At which biaxial strain in the (010) plane does TiTa2MoS8 (Pmm2) have a volume per atom of 19.182 Å³, within 0.020 Å³? This is determined with rev-vdW-DF2 calculations in VASP. The available settings are limited to -0.5, 0, +0.5 and +1 %. No other values can be run.

At 0 %, the result is 18.906 Å³. The value is too low. Since stretching a crystal usually gives it more volume, the next run uses +0.5 %, which gives 19.054 Å³. The last two runs, joined by a straight line, meet the target at roughly +0.93 %. The next run is at +1 %: 19.187 Å³. That meets the target within the tolerance. The search stops here after three runs.